**Search over the share of Ti replaced by Hf for a target lattice parameter a of Ba2SrTi3O9 (Cmmm)**

The share of Ti replaced by Hf at which the lattice parameter a of Ba2SrTi3O9 (Cmmm) reaches 5.62 Å, within 0.01 Å, is sought by calculations with r2SCAN in VASP. Calculations are available for 0, 33.3, 66.7 and 100 % only.

A first run at 33.3 % gives 5.70 Å. The value exceeds the target, but the direction of change cannot be told from a single run. A further run at 66.7 % gives 5.77 Å. The value moved away from the target with the last step. The setting is taken to the other side, to 0 %, and gives 5.62 Å. The target is thus met within the tolerance after three runs.

The complete sequence of runs is given in the table below.

```
share replaced (%)	a (Å)
33.3	5.70
66.7	5.77
0	5.62
```